**Finding the biaxial strain in the (0001) plane at which ScAlGa2N4 (P3m1) reaches the wanted mean nearest-neighbour distance**

Using PBE in VASP, I looked for the biaxial strain in the (0001) plane that brings the mean nearest-neighbour distance of ScAlGa2N4 (P3m1) to 1.9806 Å, to within 0.0008 Å. I should say that runs are possible at 0, +1.2, +2.4 and +3.6 % and at nothing in between.

I started at 0 %, which gave 1.9644 Å. The value so far is too low. Since stretching a crystal usually moves its atoms apart, the next setting belongs on the side that corrects this, so I tried +1.2 %, which gives 1.9720 Å. The linear estimate from the two latest runs is about +2.6 %. At +2.4 %, the nearest setting available, the result was 1.9776 Å. Going by a straight line through the last two points, the target should be reached near +3.0 %. The nearest available setting, +3.6 %, gave 1.9810 Å. That meets the target within the tolerance, so there was no need to go further. In all, the search used four runs.